**Finding the biaxial strain in the (0001) plane that sets the mean nearest-neighbour distance of NiCl2 (R-3m)**

At what biaxial strain in the (0001) plane does the mean nearest-neighbour distance of NiCl2 (R-3m) reach 2.371 Å, to within 0.002 Å? We answer this with calculations using MACE-MPA-0+D3(BJ) in MACE 0.3.16. The settings at which a run can be made are -4.5, -3, -1.5 and 0 %, and none besides.

We begin at 0 % and obtain 2.385 Å.

As the current value is too high and stretching a crystal usually moves its atoms apart, the search moves to -3 %. This gives 2.358 Å.

Drawing a straight line through the two most recent results, we expect the target near -1.6 %. We therefore run at -1.5 %, the closest setting to hand, and obtain 2.371 Å.

This meets the target of 2.371 Å within the tolerance, and the search ends after three runs.